At what biaxial strain in the (0001) plane does the density of Se (P3_121) come to 4.69 g/cm³, within 0.01 g/cm³? This is answered by calculations with r2SCAN+D3(BJ), carried out in the unnamed plane-wave code. The settings covered by the runs are 0, +1, +2 and +3 %. No other settings can be checked with this data.

The search starts at 0 %, where the result is 4.84 g/cm³. At this point the value is too high. The search continues on the side given by the fact that stretching a crystal usually lowers its density, which leads to +2 % and a result of 4.69 g/cm³. That lies close enough to the target of 4.69 g/cm³, so no further runs are needed.